This search goes through 13 crystals that contain magnesium to find one with a minimum direct gap of 1.71 eV within 0.10 eV. Candidates are calculated one by one using HSE06@PBE in GPAW. The crystal structures had been relaxed with r2SCAN before these calculations.

The following table gives the known mean atomic mass for each candidate.

```
candidate    structure  mean atomic mass (u)
MgZn5Se3S3        P3m1                    57
MgCd2HgS4         P3m1                    72
Mg2CdSe2S       Cmc2_1                    59
Mg2Hg2Te3S        Pmm2                   108
Mg3Zn3Se5S          Cm                    58
Ca8MgCdSe10       P3m1                    62
MgZnCd4Te6          Cm                   109
Mg3Zn2Pb3S8       C2/m                    68
MgZnGa4O8        F-43m                    35
Mg4SiSnO8         P3m1                    27
MgCO3             R-3c                    17
BaCaMg4P4         P2/m                    40
MgZrO3              Cm                    33
```

The choice is guided by what earlier results show for crystals that contain magnesium: where the mean atomic mass is higher, the minimum direct gap is mostly smaller. The first candidate is Mg3Zn2Pb3S8, and its minimum direct gap comes out as 2.05 eV. Too high. We pick Mg2Hg2Te3S, whose mean atomic mass is higher at 108 u, and obtain 1.14 eV. From a straight line through the last two results, the target should sit at a mean atomic mass of about 83 u. MgCd2HgS4, with 72 u, is the nearest remaining candidate and gives 1.69 eV. This is the one we were looking for, found after three runs.